### Biaxial strain in the (0001) plane required for a target volume per atom in C (P6_3/mmc)

The aim is to find the biaxial strain in the (0001) plane at which the volume per atom of C (P6_3/mmc) reaches 8.90 Å³, within 0.02 Å³. This is determined from r2SCAN+rVV10 calculations in VASP. Only the following settings can be computed: -1, -0.5, 0, +0.5 and +1 %.

The initial run is at 0 %. It gives 8.69 Å³. The next run uses +0.5 % and gives 8.79 Å³. It was chosen because the value so far is too low and stretching a crystal usually gives it more volume. The linear estimate from the last two runs is about +1.05 %. The closest setting that can be run is +1 %, and it gives 8.89 Å³. This is within the tolerance, and the search ends here.